Which of 13 crystals of four elements has a band gap of 3.038 eV, within 0.080 eV? Calculations with PBE in GPAW answer this, one candidate at a time. The geometries on which these values rest were obtained earlier by relaxation with PBEsol.

For guidance we have the mean atomic mass of each candidate, which is known in advance and given in the following table.

```json
[
  {"candidate": "SrTi2PbO6", "structure": "I4mm", "mean atomic mass (u)": 48.7},
  {"candidate": "YSc3InN5", "structure": "Cm", "mean atomic mass (u)": 40.9},
  {"candidate": "MnCrAsP", "structure": "P3m1", "mean atomic mass (u)": 53.2},
  {"candidate": "Ca4SbPO", "structure": "I4mm", "mean atomic mass (u)": 47.0},
  {"candidate": "SrTi2PbO6", "structure": "I-42m", "mean atomic mass (u)": 48.7},
  {"candidate": "Zn2HgTe2Se", "structure": "P3m1", "mean atomic mass (u)": 110.9},
  {"candidate": "GeSnSb4Se8", "structure": "Cm", "mean atomic mass (u)": 93.6},
  {"candidate": "Sr6GeSnO2", "structure": "P4/mmm", "mean atomic mass (u)": 74.9},
  {"candidate": "ScAl2GaN4", "structure": "P3m1", "mean atomic mass (u)": 28.1},
  {"candidate": "YSc4Al2N7", "structure": "Cm", "mean atomic mass (u)": 30.1},
  {"candidate": "Ga5InAs2P4", "structure": "Cm", "mean atomic mass (u)": 61.4},
  {"candidate": "TaAlRhRu", "structure": "P4mm", "mean atomic mass (u)": 103.0},
  {"candidate": "NiCuAuSn", "structure": "Pmm2", "mean atomic mass (u)": 109.5}
]
```

Earlier results for crystals of four elements show that those with a higher mean atomic mass mostly have a smaller band gap. This guides the choice among the candidates.

A first calculation, for TaAlRhRu, gives 0.000 eV. To raise the result, a crystal with a lower mean atomic mass is chosen, namely ScAl2GaN4 at 28.1 u, and it yields 3.038 eV. The value lies within the tolerance, so this is the crystal the search was meant to find.